Using HSE06 in VASP 6.6.1, we calculate the mean nearest-neighbour distance of 10 crystals of three elements one by one until one comes within 0.03 Å of 2.36 Å. Known mean atomic mass of the candidates:

```
candidate                  mean atomic mass (u)
Mg3SbN (Pm-3m)                             41.7
Sc2Ge2O7 (C2/m)                            31.6
CuInS2 (I-42d)                             60.6
Ag2MoO4 (spinel)                           53.7
MgCdSe2 (P-4m2)                            73.7
LiInS2 (R-3m)                              46.5
LuYN2 (P-3m1)                              73.0
GeSiO3 (cubic perovskite)                  29.7
TlAgS2 (I-42d)                             94.1
MgSc2O4 (R3m)                              25.5
```

For crystals of three elements, earlier results suggest that the mean atomic mass and the mean nearest-neighbour distance tend to rise together: a higher mean atomic mass mostly means a larger mean nearest-neighbour distance. That guides which candidate to try.

First up is MgCdSe2, with a mean nearest-neighbour distance of 2.60 Å. Too high, so the next candidate should have a lower mean atomic mass. We take Ag2MoO4 (53.7 u) and get 1.98 Å. A linear estimate from the last two results points to a mean atomic mass of roughly 66.0 u. The closest remaining candidate is CuInS2, at 60.6 u, which gives 2.38 Å. So this crystal matches within the tolerance, and the search stops here.